Using PBEsol as run in VASP, calculations are performed for SiGeSn2Se8 (P-1) at several values of the pressure until its mean nearest-neighbour distance lies within 0.001 Å of 2.511 Å. Runs can be carried out only at 0, 1, 2 and 4 GPa, so the answer has to be found among these settings.

As a starting point, a run at 2 GPa yields 2.514 Å. Pressure usually brings the atoms closer together, as is known from physics. With the current value too high, this fixes the side on which the next setting lies, and 4 GPa was therefore run. Its result was 2.511 Å. With this result the target of 2.511 Å is met within the tolerance, and the search ends.